**Formation energy screening of crystals that contain niobium against a target value**

The aim is to find which of 11 crystals that contain niobium has a formation energy of -0.75 eV/atom, to within 0.10 eV/atom. The formation energy is calculated for one candidate at a time with PBEsol in the unnamed plane-wave code. The mean atomic mass is already known for every candidate and is listed below.

<table>
<tr><th>candidate</th><th>structure</th><th>mean atomic mass (u)</th></tr>
<tr><td>Ta3NbC2</td><td>P3m1</td><td>110</td></tr>
<tr><td>NbRuGe2</td><td>I-4m2</td><td>85</td></tr>
<tr><td>HfNbN2</td><td>Pmm2</td><td>75</td></tr>
<tr><td>Nb2Al5Cu2Rh5</td><td>P4mm</td><td>69</td></tr>
<tr><td>NbW2</td><td>CdI2 type</td><td>154</td></tr>
<tr><td>NbMo3N4</td><td>C2/m</td><td>55</td></tr>
<tr><td>Sr2NbAlO6</td><td>Fm-3m</td><td>39</td></tr>
<tr><td>TaNbN2</td><td>P4/mmm</td><td>75</td></tr>
<tr><td>NbAlWC</td><td>P-6m2</td><td>79</td></tr>
<tr><td>NbAl5Rh4</td><td>P4/mmm</td><td>64</td></tr>
<tr><td>BaCa3Nb2Al2O12</td><td>I4mm</td><td>34</td></tr>
</table>

Among crystals that contain niobium, a higher mean atomic mass has mostly gone with a higher formation energy in earlier results. This trend is used to choose which candidate to try.

First to be calculated is NbAl5Rh4, with a formation energy of -0.93 eV/atom.

The result lies below the target. The next choice, Nb2Al5Cu2Rh5, has a higher mean atomic mass of 69 u and gives -0.70 eV/atom.

With this the search is complete after two runs: this is the crystal required.